Biaxial strain in the (0001) plane and the in-plane stress of GeTe (R3m)

The task is to find the biaxial strain in the (0001) plane at which the in-plane stress of GeTe (R3m) reaches −2.2 GPa, within 0.2 GPa. LDA calculations in VASP provide the answer. We can run calculations only at -2, -1, +1 and +2 %.

The search begins at +1 %, which gives 1.0 GPa. The current result is too high, and more stretching needs more tensile stress. The search therefore tries −2 % next and obtains −2.3 GPa. This lies within the tolerance around the target of −2.2 GPa, so the search stops after two runs. An interpolation between runs puts the exact value of −2.2 GPa near −1.91 %.